Strain along [001] under uniaxial stress as a means to set the magnetocrystalline anisotropy per volume of MnCo (CsCl type)

The question is at which strain along [001] under uniaxial stress the magnetocrystalline anisotropy per volume of MnCo (CsCl type) reaches 0.395 MJ/m³, within 0.020 MJ/m³. Calculations with PBEsol in VASP answer it. Runs are available only at 0, +1.5, +3 and +4.5 %.

The first setting is +1.5 %. It gives 0.171 MJ/m³.

This is too low. One run does not show which way to go. So a second run is made at +3 %. It gives 0.319 MJ/m³.

This is closer, but still short of the target. The next run goes on to +4.5 %. It gives 0.408 MJ/m³.

With this, the target is reached. Three runs were needed in total.

By interpolation between the runs, 0.395 MJ/m³ itself would lie at about +4.28 %.